# A search over pressure for a given lattice parameter a in ReMoSe4 (P-6m2)

At what pressure does the lattice parameter a of ReMoSe4 (P-6m2) come to 3.21 Å, within 0.01 Å? Calculations with PBE+D3(BJ) in GPAW will settle this. It is worth stating the constraint explicitly: the only settings available for runs are 0, 1.5, 3 and 6 GPa.

Starting at 6 GPa, we find 3.18 Å.

The value so far is too low. Since pressure usually shortens the lattice parameters, the next setting should lie on the side this indicates, and so we take 1.5 GPa, which gives 3.23 Å.

A straight line through the last two runs reaches the target at about 3.3 GPa. The nearest available setting is 3 GPa, and it gives 3.21 Å.

The result is close enough to the target of 3.21 Å, and no further runs are needed.